**Search for a chosen mean nearest-neighbour distance among crystals of three elements**

A mean nearest-neighbour distance of 2.77 Å, within 0.03 Å, is sought among 9 crystals of three elements. Candidates are calculated one after another with SevenNet-l3i5 in SevenNet 0.13.0.

The table lists the candidates with their known mean atomic mass.

| candidate | structure | mean atomic mass (u) |
|---|---|---|
| Si3SnO8 | P2/m | 27.58 |
| Fe4Si3Ge | R3 | 47.53 |
| CoRu3Si8 | Pm-3m | 48.90 |
| AlGaBi2 | P3m1 | 128.67 |
| CrWN2 | P-3m1 | 65.96 |
| Zr6Ga2Ni | P-62m | 82.83 |
| Sc2InN3 | I4/mmm | 41.13 |
| ZrTi5N6 | C2/m | 34.55 |
| In3AsN2 | Imm2 | 74.57 |

The search was guided by earlier results for crystals of three elements. In these, the mean nearest-neighbour distance is mostly larger where the mean atomic mass is higher.

1. The first calculation, for In3AsN2, gives 2.28 Å.
2. The result is too low. The next crystal, AlGaBi2, has a higher mean atomic mass of 128.67 u. It yields 2.79 Å.

The crystal meets the condition. The search took two runs.